Problem: which of the 14 crystals that contain indium has a Debye temperature of 428.4 K, to within 20.0 K? The Debye temperature is calculated with PET-OMat-S in UPET 0.3.1, one candidate at a time. Known values of mean atomic mass for the candidates:

| candidate | structure | mean atomic mass (u) |
|---|---|---|
| In2Se2S | Imm2 | 83.9 |
| InCuPd2 | P3m1 | 97.8 |
| InBP2 | P-4m2 | 46.9 |
| GaInP2 | P-4m2 | 61.6 |
| GaIn3N4 | Pm | 58.8 |
| YSc2In2N5 | I4mm | 47.8 |
| Ga3InHg2Se8 | C2 | 96.9 |
| YSc4InN6 | Cm | 39.0 |
| AlInCdTe2S2 | C2 | 81.9 |
| ZnInAgTe3 | Cm | 111.8 |
| In2Ni | P4/mmm | 96.1 |
| In3AsP2 | C222_1 | 80.2 |
| ScAl2In3N6 | P2/m | 44.0 |
| Sc4GaInN6 | Pmmn | 37.4 |

Earlier results suggest that, for crystals that contain indium, a higher mean atomic mass usually comes with a lower Debye temperature, so we choose accordingly. Starting with ZnInAgTe3, the calculated Debye temperature is 166.7 K. Below target, so the next candidate has a lower mean atomic mass. This is In3AsP2, at 80.2 u, giving 271.9 K. Too low, so GaIn3N4 is tried next, with its lower mean atomic mass of 58.8 u. Result: 419.0 K. The result agrees with the target of 428.4 K within the tolerance, so this is the crystal sought.